Which biaxial strain in the (0001) plane gives Cd2PI (R3m) the required strain normal to the plane

PBEsol calculations in VASP locate the biaxial strain in the (0001) plane that gives Cd2PI (R3m) a strain normal to the plane of -0.924 %, within 0.100 %. The setup permits calculations at -1.5, -0.75, +0.75 and +1.5 % and at no other settings.

The first run, at -0.75 %, gives 0.495 %.

The current result is too high, and a crystal that is stretched in a plane usually gets thinner across it. The search therefore tries +1.5 % next and obtains -0.977 %. That result meets the tolerance, and the search ends after two runs.